Calculations with r2SCAN, carried out in VASP, are used to find the share of P replaced by N at which GaP (R-3m) has a lattice parameter b of 3.1616 Å, to within 0.0300 Å. At settings other than 0, 25, 50, 75 and 100 %, no runs could be done.

A first run is made at 25 %. It gives 3.6999 Å. Being too high, the result calls for a change of setting whose direction is not yet known. The run at 75 % gives 3.3375 Å.

A straight line fitted through the two latest points meets the target near 99 %. The closest setting available, 100 %, yields 3.1602 Å. The deviation from the target is now within the tolerance, and the search is concluded.